This memo describes a search among 14 crystals with the rock-salt structure for a crystal whose Debye temperature is 469.61 K, within 30.00 K. Each candidate is calculated in turn with r2SCAN in the unnamed plane-wave code. The table below lists the mean atomic mass of each candidate, which is already known.

| candidate | mean atomic mass (u) |
|---|---|
| TiAs | 61 |
| LaSb | 130 |
| CsF | 76 |
| TiN | 31 |
| LaSe | 109 |
| PbS | 120 |
| MgTe | 76 |
| GeS | 52 |
| CdS | 72 |
| ScSe | 62 |
| SnS | 75 |
| GeTe | 100 |
| VN | 32 |
| ScS | 39 |

Earlier results for crystals with the rock-salt structure show that those with a higher mean atomic mass mostly have a lower Debye temperature. This guides the choice of candidates. The first candidate is LaSe, and its Debye temperature comes out at 252.63 K. The result is below the target. We therefore move to a crystal with a lower mean atomic mass, namely CsF (76 u), which gives 168.06 K. For CsF, the value moved away from the target rather than toward it. The mean atomic mass is therefore not all that counts, and the search goes on. Since the value is too low, the next choice is VN, with a lower mean atomic mass of 32 u. The result is 858.15 K. A linear estimate from the last two results places the target near a mean atomic mass of 57 u. The closest remaining candidate is TiAs (61 u), which gives 449.87 K. This is the crystal the search was looking for.